### Matching a required formation energy within crystals of three elements

A formation energy of -0.230 eV/atom, to within 0.050 eV/atom, is sought among 13 crystals of three elements. One candidate at a time is calculated with PBE in Quantum ESPRESSO.

Values of the mean nearest-neighbour distance are available for all candidates from earlier calculations. They are set out in the following table.

\begin{tabular}{lrr}
\hline
candidate & structure & mean nearest-neighbour distance (Å) \\
\hline
MnAl2Cu & P4/mmm & 2.5970 \\
MnPBr & Pca2\_1 & 2.3549 \\
KSrN & P4\_2/mmc & 2.6267 \\
MgZnSe2 & P3m1 & 2.5094 \\
Al2AsP & Pmmn & 2.5381 \\
Mg2HgO3 & Immm & 2.1239 \\
Zn4CdS5 & R3m & 2.3748 \\
Zn2TeSe & P-4m2 & 2.5531 \\
Pd3IrSi4 & Pm & 2.4309 \\
LiAg3O2 & Ibam & 2.0997 \\
MgCu3O4 & P-43m & 1.9729 \\
TaMoN2 & Pnnm & 2.2032 \\
MnTlNi2 & Heusler & 2.6562 \\
\hline
\end{tabular}

In earlier results for crystals of three elements, the mean nearest-neighbour distance and the formation energy mostly rise together: a larger mean nearest-neighbour distance is accompanied by a higher formation energy. The choice of candidates follows this trend.

Starting with TaMoN2, the result is -0.717 eV/atom. As the value lies below the target, Pd3IrSi4 is selected, having a larger mean nearest-neighbour distance of 2.4309 Å. It gives -0.585 eV/atom. Too low a value calls for a larger mean nearest-neighbour distance, and Zn2TeSe, with 2.5531 Å, is calculated next, yielding -0.579 eV/atom. Since the result is too low, a larger mean nearest-neighbour distance is required. The candidate MnTlNi2 (2.6562 Å) gives 0.168 eV/atom. By a straight line through the last two points, the target lies near a mean nearest-neighbour distance of 2.6013 Å. MnAl2Cu, with 2.5970 Å, comes closest and gives -0.249 eV/atom. The search is ended here, since this crystal is the one sought. It was found after five runs.